Target: a mean nearest-neighbour distance of 2.431 Å for MoSeS (P-6m2), within 0.001 Å. The strain along [1-100] under uniaxial stress is varied, and each run is calculated with LDA in CP2K. Runs can be made at -2.4, -1.6, -0.8 and 0 % and at no other settings.

The run at 0 % comes first and gives 2.449 Å. Because stretching a crystal usually moves its atoms apart, a value that is too high points to the next setting, -0.8 %. It gives 2.443 Å. Fitting a straight line to the last two runs puts the target near -2.40 %. At -2.4 %, the nearest available setting, the result is 2.431 Å. The result meets the target of 2.431 Å within tolerance, so the search stops here, after three runs.